Which crystal fits? A target band gap among crystals that contain arsenic

The task is to find a crystal among 12 crystals that contain arsenic whose band gap is 0.278 eV. A deviation of 0.060 eV is allowed. We calculate one candidate after another with r2SCAN in GPAW. Structure relaxation was done separately, with PBEsol.

Each candidate comes with a known mean atomic mass. Here are the values.

```
candidate,structure,mean atomic mass (u)
Al2Ga2Sb3As,P-4m2,79.2
GaIn3As4,P-43m,89.2
LiZnAs,half-Heusler,49.1
Al3As2P,Imm2,43.6
Mg4CdHgAs4,Pm,71.0
K2AgAs,Cmcm,65.2
Al3Ga3As2P4,Cm,47.0
Ca2AsBr,P-6m2,58.7
AlGaIn2Sb2As2,Pmm2,90.0
LaAs,rock salt,106.9
Al3SbAs2,P3m1,58.8
Ca2ZnAs2,I4/mmm,59.1
```

Earlier data on crystals that contain arsenic help here. In these, the band gap is mostly smaller where the mean atomic mass is higher. This tells us which candidate to try. We begin with Mg4CdHgAs4, which gives 0.542 eV. This is too high. So we pick a crystal with a higher mean atomic mass: GaIn3As4, with 89.2 u. It gives 0.248 eV. The tolerance is met. We have found the crystal we were looking for.